Finding the biaxial strain in the (001) plane that gives TaNbPdSe6 (Cm) the wanted volume per atom

For TaNbPdSe6 (Cm), we look for the biaxial strain in the (001) plane at which the volume per atom comes to 21.958 Å³, allowing 0.060 Å³ either way. We use r2SCAN+rVV10 in the unnamed plane-wave code for each calculation. One practical point before we go on: calculations can be done only at -1.5, -0.75, 0, +0.75 and +1.5 %.

Our first run is at +1.5 %. It gives 22.816 Å³.
The current result is too high. We can use what we know, namely that stretching a crystal usually gives it more volume, to pick +0.75 % as the next setting. It gives 22.530 Å³.
With a straight line through the two latest results, we expect the target near -0.75 %. The nearest setting we have is -0.75 %, and there we get 21.971 Å³.
This result is within the tolerance, and we are done after three runs.